The question is at which biaxial strain in the (001) plane the volume per atom of ScTaIn2As2 (F222) reaches 20.24 Å³, within 0.03 Å³. I approached it with PW91 calculations in SIESTA 5.4.2. No settings other than 0, +0.75, +1.5 and +2.25 % can be used for the runs.

At 0 %, the calculation gives 20.01 Å³. At this point the result is too low. It is known that stretching a crystal usually gives it more volume, so the search moves to +0.75 %. This gives 20.23 Å³. The result is within the tolerance, which ends the search after two runs.